Finding a crystal of a chosen phonon-limited resistivity at 300 K among crystals of two elements

A search is made among 11 crystals of two elements for a phonon-limited resistivity at 300 K of 4.07 μΩ cm, within 1.00 μΩ cm. One candidate at a time is calculated, with PBEsol in the unnamed plane-wave code. Values of Drude plasma energy from earlier calculations are given for each candidate in the table below.

| candidate | structure | Drude plasma energy (eV) |
|---|---|---|
| LaGa2 | I4_1/amd | 3.77 |
| NbB | Cmcm | 4.92 |
| Au2Pt | Immm | 6.76 |
| NbW | CsCl type | 8.35 |
| PdTe | NiAs type | 5.93 |
| TaAl3 | P4/mmm | 5.70 |
| Ta2Mo3 | R-3m | 6.57 |
| Ta3Pd2 | I4/mmm | 5.12 |
| V3W | Fm-3m | 8.03 |
| SrSi2 | I4_1/amd | 3.58 |
| NbGa3 | I4/mmm | 2.30 |

Previous results for crystals of two elements indicate that a higher Drude plasma energy mostly comes with a lower phonon-limited resistivity at 300 K. Candidates were chosen with this in mind.

1. For NbGa3, taken first, the phonon-limited resistivity at 300 K is 23.88 μΩ cm.
2. The result is too high, so a crystal with a higher Drude plasma energy is taken next: LaGa2, with 3.77 eV. It gives 89.30 μΩ cm.
3. For LaGa2, the result went the wrong way, contrary to expectation from the Drude plasma energy. Other factors evidently play a part. The search is continued. Since the last value exceeds the target, a candidate with a higher Drude plasma energy is chosen. NbW (8.35 eV) gives 3.99 μΩ cm.

The target of 4.07 μΩ cm is met by this crystal. The search is complete after three runs.